We search 10 crystals of space group R-3m for one with a shear modulus of 40.7 GPa, within 5.0 GPa. Each candidate is calculated in turn with PET-OMAD-S in UPET. The volume per atom of each candidate is known from previous calculations and is given in the table.

| candidate | volume per atom (Å³) |
|---|---|
| LiMoSe2 | 17.0 |
| Sr2BrN | 23.7 |
| GaAuO2 | 11.9 |
| Mg4GaSb | 23.9 |
| Zr3Hf2N5 | 11.6 |
| Nb4CN3 | 10.7 |
| TiB12C2 | 7.6 |
| TaCu | 15.0 |
| Ge2TeS | 22.3 |
| Ir | 14.0 |

For crystals of space group R-3m, earlier results suggest that as the volume per atom rises, the shear modulus tends to fall. That helps in choosing which candidate to try.

The first candidate is GaAuO2, and its shear modulus comes out as 61.3 GPa.

Too high, so we pick a larger volume per atom. For TaCu, with 15.0 Å³, we get 36.7 GPa.

This crystal meets the target of 40.7 GPa, so the search stops after two runs.